Which of these 8 crystals that contain zinc has a band gap of 1.6 eV, give or take 0.1 eV? We go through them one by one, computing the band gap with r2SCAN+D3(BJ)+SOC in the unnamed code. Earlier calculations provide the mean nearest-neighbour distance for all of the candidates, collected in this table:

```
candidate           mean nearest-neighbour distance (Å)
ZnBeGe2N4 (I-4)                                    1.83
ZnS (zinc blende)                                  2.32
Zn3CdTe2Se2 (P3m1)                                 2.54
ZnO (zinc blende)                                  1.96
MgZn3Te2Se2 (P3m1)                                 2.53
Zn2TeSe (I-42d)                                    2.50
Zn3HgTe2Se2 (P3m1)                                 2.54
ZnTe (zinc blende)                                 2.63
```

Among earlier results for crystals that contain zinc, those with a larger mean nearest-neighbour distance mostly have a smaller band gap, so that is what guides the choice here.

Beginning with ZnS, we get a band gap of 2.8 eV. The result is too high, so a crystal with a larger mean nearest-neighbour distance comes next: ZnTe, with a mean nearest-neighbour distance of 2.63 Å. It gives 1.6 eV. This is the one we wanted, and the search ends after two runs.